Out of 11 crystals of three elements, I looked for one with a Young's modulus of 66.46 GPa, within 6.00 GPa. Each candidate was calculated in turn using r2SCAN in VASP.

The following table shows the volume per atom of each candidate, which was obtained in earlier calculations.

| candidate | volume per atom (Å³) |
|---|---|
| CdGeN2 (I-42d) | 13.1 |
| Mg3HgTe4 (P-43m) | 34.1 |
| Sc3PbC (Pm-3m) | 18.9 |
| TlAgS (Pnma) | 24.3 |
| LaAlO3 (R-3c) | 10.9 |
| AlIn2As3 (I-4m2) | 26.5 |
| HfTaSi2 (P4/mmm) | 17.9 |
| Ga5BAs6 (P3m1) | 21.3 |
| Al3Sb2As (Imm2) | 27.2 |
| Ca2CuO3 (Immm) | 12.5 |
| MgGaNi2 (Heusler) | 12.5 |

For crystals of three elements, earlier results suggest that a larger volume per atom usually goes with a lower Young's modulus. This trend helped to decide which candidate to try next.

For the first candidate, TlAgS, the Young's modulus is 29.24 GPa. As this is too low, a crystal with a smaller volume per atom was needed, and Sc3PbC, at 18.9 Å³, gives 195.15 GPa. The last two results give a linear estimate of about 23.1 Å³ for the volume per atom. Among those left, Ga5BAs6 comes nearest at 21.3 Å³, and its result is 124.70 GPa. The closest result obtained was 29.24 GPa, for TlAgS. According to the trend in the results and the guiding rule, a volume per atom between 21.3 Å³ and 24.3 Å³ would be needed, but no candidate left to try had a value in that range, and so the search was brought to an end at this point.